Using VASP 6.6.1 with PBE, the workflow calculates the electron affinity of 13 films with (11-20) faces that contain tellurium one by one until it finds a value of 4.8 eV, within 0.1 eV.

For each candidate, the band gap is known from previous calculations. The values are as follows.

| candidate | crystal structure | film | band gap (eV) |
|---|---|---|---|
| CaGa2GeTe(11-20) | P6_3mc | 8.5 Å | 0.29 |
| MgTe(11-20) | wurtzite | 6.9 Å | 2.64 |
| MnCdTe2(11-20) | P-3m1 | 8.5 Å | 0.22 |
| Zn2Cd2Te3Se(11-20) | R3m | 6.7 Å | 1.50 |
| InCuTe2(11-20) | P3m1 | 8.8 Å | 0.27 |
| Mg2ZnHgTe4(11-20) | R3m | 4.6 Å | 2.12 |
| Cd3TeSe2(11-20) | P3m1 | 9.0 Å | 1.29 |
| Cd2TeSe(11-20) | P3m1 | 9.1 Å | 1.47 |
| Zn2Hg2TeSe2S(11-20) | R3m | 10.7 Å | 0.82 |
| Hg5Te2Se2S(11-20) | R3m | 6.8 Å | 0.70 |
| Hg2TeSe(11-20) | P3m1 | 9.1 Å | 0.73 |
| NaBiTeSe(11-20) | R3m | 8.7 Å | 1.39 |
| Ge2SnTeSe2(11-20) | P3m1 | 8.3 Å | 0.79 |

For films with (11-20) faces that contain tellurium, a larger band gap has mostly been found together with a smaller electron affinity in earlier results. The search uses this to decide which candidate to calculate next. The first candidate is Cd3TeSe2(11-20), whose electron affinity comes out as 4.3 eV. With the last result too low, Hg2TeSe(11-20) is chosen next for its smaller band gap of 0.73 eV. Its calculation gives 4.6 eV. Following a straight line through the previous two results, the target should lie at a band gap near 0.36 eV. Of the crystals not yet calculated, CaGa2GeTe(11-20) (0.29 eV) is closest, giving 3.7 eV. Contrary to the rule of thumb, CaGa2GeTe(11-20) lands further from the target, so the band gap cannot be the only factor. The search goes on. Since the result lies below the target, a crystal with a smaller band gap is taken next: MnCdTe2(11-20), at 0.22 eV, which gives 4.8 eV. The result matches the target of 4.8 eV within the tolerance, so the search stops with this crystal.